I want the pressure at which the band gap of WS3 (P4/ncc) reaches 0.7 eV, within 0.1 eV. I calculate it with PBEsol in Quantum ESPRESSO. I can only run the calculation at 0, 1.5, 3 and 6 GPa.

Starting point 0 GPa. Result: 0.9 eV. Since the first run sat at an extreme setting and gave too high a value, only one direction is left to search. The next run used 1.5 GPa. It gave 0.7 eV. That is within the tolerance, so I stop here.